**A search among crystals that contain germanium for a chosen effective electron mass**

Which of 11 crystals that contain germanium has an effective electron mass of 0.548 mₑ, within 0.010 mₑ? We calculate the effective electron mass with r2SCAN in VASP, one candidate at a time. The structures were not relaxed with the method used for these calculations. They come from an earlier relaxation with PBEsol.

The table below gives the minimum direct gap for each candidate, taken from earlier calculations.

| candidate | minimum direct gap (eV) |
|---|---|
| Li2WGeO6 (P4/m) | 2.68 |
| HfTiGe2O6 (P4/mmm) | 2.04 |
| GeSn3O8 (C2/m) | 1.57 |
| TiGeO4 (Cmmm) | 1.73 |
| GeSn3O8 (P2/m) | 1.71 |
| Si9Ge (Cm) | 1.13 |
| Si4Ge5Sn (I-4m2) | 0.42 |
| Hf2GeSnO8 (Immm) | 2.68 |
| Si3Ge7 (Imm2) | 1.09 |
| SiGe2CN4O2 (P1) | 4.47 |
| GePbB2O6 (R-3) | 4.90 |

The choice is guided by earlier results for crystals that contain germanium, in which a larger minimum direct gap mostly goes with a larger effective electron mass. First, GePbB2O6 is calculated, with a result of 0.574 mₑ. Because the last result is too high, the next choice is SiGe2CN4O2, a crystal with a smaller minimum direct gap (4.47 eV). It gives 0.548 mₑ. The result is within the tolerance, so this is the crystal we were looking for.